A crystal with a wanted substitution energy among point defects in crystals that contain aluminium

Among 11 point defects in crystals that contain aluminium, we search for one with a substitution energy of 1.4 eV within 0.2 eV, calculating each candidate separately with BEEF-vdW in VASP. From earlier calculations we already have the change in volume per atom for every candidate:

| candidate | crystal structure | defect | change in volume (%) |
|---|---|---|---|
| Al3Pt2 | P-3m1 | Sn-doped, cell of 45 atoms | 1.2 |
| AlNi7 | Fm-3m | Cd-doped, cell of 32 atoms | 2.0 |
| TiAlCu2 | Heusler | Zn-doped, cell of 32 atoms | −0.2 |
| Al2Pt | antifluorite | Cd-doped, cell of 24 atoms | 1.9 |
| AlCo | CsCl type | Pb-doped, cell of 32 atoms | 3.2 |
| NbAl5Ni2 | I4/mmm | Co-doped, cell of 32 atoms | −0.3 |
| AlCo2Si2 | P-3m1 | Ge-doped, cell of 45 atoms | 0.6 |
| MgAl2O4 | Cmcm | Se-doped, cell of 70 atoms | 3.4 |
| Ti3AlC | Pm-3m | Ta-doped, cell of 40 atoms | 0.3 |
| NbAlCo2 | Heusler | Ir-doped, cell of 32 atoms | 1.3 |
| AlRh | CsCl type | Co-doped, cell of 32 atoms | −0.8 |

Among point defects in crystals that contain aluminium, earlier results show that the substitution energy is mostly higher where the change in volume per atom is larger. This rule guides the search.

A first calculation on Ge-doped AlCo2Si2 returns 0.7 eV. As the value falls short of the target, the next candidate should have a larger change in volume per atom. This is Sn-doped Al3Pt2, at 1.2 %, which gives 1.4 eV. Here we have found the crystal in question, and no further run is needed.